Tuning the mean nearest-neighbour distance of Ga2O3 (R-3c) by share of Ga replaced by Al

I want the share of Ga replaced by Al at which the mean nearest-neighbour distance of Ga2O3 (R-3c) reaches 1.942 Å, within 0.006 Å. I calculate it with PET-OMat-S in UPET. I have no settings other than 0, 25, 50, 75 and 100 % to work with.

The first run, at 50 %, gives 1.900 Å. Too low. One run does not show which way to go, so I try 100 %. It gives 1.873 Å.

Wrong direction. I go to the other side, 25 %. It gives 1.926 Å. A linear estimate gives about 2 %. I take 0 %, the nearest setting, and get 1.954 Å. There is no setting to report. The target sits between the results for the adjacent settings 0 % and 25 %, and neither is close enough. Of the two, 0 % is closer (1.954 Å). On a straight line between them, 1.942 Å corresponds to about 11 %.